## Looking for a crystal with a chosen density of states at the Fermi level among crystals that contain sulfur

The question here was which of the 12 crystals that contain sulfur reaches a density of states at the Fermi level of 0.141 states/eV per atom to within 0.030 states/eV per atom. I used PBE in GPAW 26.7.0 and calculated the candidates one after the other. I started from the known mean atomic mass of the candidates, listed below.

```
candidate	mean atomic mass (u)
MoS3 (ReO3 type)	48.0
AuSbS2 (C2/m)	95.7
MgCdSn2PbS5 (I4mm)	74.2
ZnCdSn2PbS5 (I4mm)	78.3
CdHgSn2PbS5 (I4mm)	91.8
VWS4 (Cmmm)	60.5
CuSbS2 (C2/m)	62.4
Nb2S5 (C2/m)	49.4
La2ZnNiS6 (R-3)	59.4
Nb2S5 (I4/mmm)	49.4
Nb2S5 (P2/m)	49.4
Nb2S5 (Cmmm)	49.4
```

Since earlier results for crystals that contain sulfur show that a higher mean atomic mass mostly means a lower density of states at the Fermi level, I used the mean atomic mass to decide where to look next.

I started with ZnCdSn2PbS5, which gave 0.022 states/eV per atom.

The value was too low. I therefore picked MgCdSn2PbS5, with a lower mean atomic mass of 74.2 u, and got 0.013 states/eV per atom.

The result for MgCdSn2PbS5 moved away from the target, against the rule of thumb, so the mean atomic mass is clearly not all that matters. I continued the search anyway. Because the result was too low, I looked for a lower mean atomic mass and chose CuSbS2 at 62.4 u. I got 0.131 states/eV per atom.

That meets the target of 0.141 states/eV per atom within the tolerance, so this is the crystal I wanted, found after three runs.